We search 14 point defects in crystals that contain oxygen for one with a defect formation energy of 11.042 eV (to within 0.500 eV), calculating candidates one by one with PBEsol in VASP. Earlier calculations give the outward shift of the neighbours of each candidate, listed below.

| candidate | crystal structure | defect | mean outward shift of neighbours (Å) |
|---|---|---|---|
| MgZn2O3 | Cm | Mg vacancy (site 2 of 2), cell of 35 atoms | 0.2 |
| ScInCu2O4 | P-3m1 | Sc vacancy, cell of 31 atoms | 0.2 |
| ZnAl4CdO8 | Cm | Al vacancy (site 2 of 4), cell of 27 atoms | 0.2 |
| Mg3ZnO4 | Pm-3m | Mg vacancy, cell of 31 atoms | 0.1 |
| HfTiO4 | P2_12_12 | O vacancy (next to 2 Hf and 1 Ti), cell of 23 atoms | 0.1 |
| KTaO3 | cubic perovskite | O vacancy, cell of 34 atoms | 0.1 |
| CaH2CClO3 | C2/m | C vacancy, cell of 31 atoms | -0.6 |
| BaTiO3 | C222_1 | O vacancy (site 4 of 5), cell of 29 atoms | 0.2 |
| MgSiO3 | C2/m | O vacancy (next to 1 Si), cell of 29 atoms | -0.2 |
| Hf9Re4O3 | P6_3/mmc | Hf-on-Re antisite (next to 6 Hf and 6 Re), cell of 32 atoms | 0.0 |
| AlInO3 | C2/m | Al-on-In antisite, cell of 30 atoms | -0.2 |
| Li2CuO2 | Immm | O vacancy, cell of 24 atoms | 0.1 |
| SiGeSn2O8 | I-4 | Si-on-Sn antisite (4-fold site), cell of 24 atoms | -0.3 |
| TiCd2SnO6 | R3 | Ti vacancy, cell of 39 atoms | 0.2 |

We are guided by a trend from earlier results for point defects in crystals that contain oxygen: a larger outward shift of the neighbours mostly comes with a higher defect formation energy. The first candidate is the O vacancy in MgSiO3, with a defect formation energy of 5.849 eV. Since the value falls short, we try the Mg vacancy in Mg3ZnO4, whose outward shift of the neighbours is larger at 0.1 Å. It gives 7.569 eV. The value is too low, and the Sc vacancy in ScInCu2O4, having a larger outward shift of the neighbours of 0.2 Å, is therefore examined. It gives 11.097 eV. This is the crystal we were after, which completes the search.